For SiGeO4 (Cmmm), we search for the strain along [100] under uniaxial stress that gives a volume per atom of 8.57 Å³ within 0.01 Å³. The runs use revPBE+D3(BJ) in CP2K 2026.2. Calculations are available only at -2, -1, 0, +1 and +2 %.

We start at 0 %. This gives 8.70 Å³.

The current result is too high. It is known that stretching a crystal usually gives it more volume. The search therefore moves to -1 %, which gives 8.63 Å³.

A straight line through the last two runs reaches the target at about -1.9 %. The nearest available setting is -2 %. It gives 8.57 Å³.

The result lies within the tolerance. The search ends after three runs.